### Matching an elastic constant C13 within crystals of space group I-4

Target: an elastic constant C13 of 129.2 GPa ± 2.0 GPa, among 14 crystals of space group I-4. Each elastic constant C13 is calculated individually with PET-MAD-S 1.6+D3(BJ) in UPET. For each candidate, the mean nearest-neighbour distance is already known from previous calculations:

| candidate | mean nearest-neighbour distance (Å) |
|---|---|
| Ga4InAs5 | 2.46 |
| ZnAlInS4 | 2.30 |
| InAsS4 | 2.22 |
| AlGa4P5 | 2.35 |
| GaCu2BSe4 | 2.20 |
| ZnSiPbSe4 | 2.41 |
| ZnSnPbSe4 | 2.55 |
| AlGaAg2S4 | 2.33 |
| GaInAg2S4 | 2.37 |
| TiSnS4 | 2.29 |
| Mg2SiSnN4 | 1.88 |
| ZnGePbSe4 | 2.47 |
| ZnAlBS4 | 2.03 |
| GaAsS4 | 2.20 |

For crystals of space group I-4, earlier results link a larger mean nearest-neighbour distance to a lower elastic constant C13 in most cases. This trend guides which candidate is tried next.

1. The search begins with ZnGePbSe4, whose elastic constant C13 is 21.0 GPa.
2. Since the value is too low, we choose Mg2SiSnN4, whose mean nearest-neighbour distance is smaller at 1.88 Å. The result is 128.9 GPa.

With this result, the sought crystal is found and the search is complete.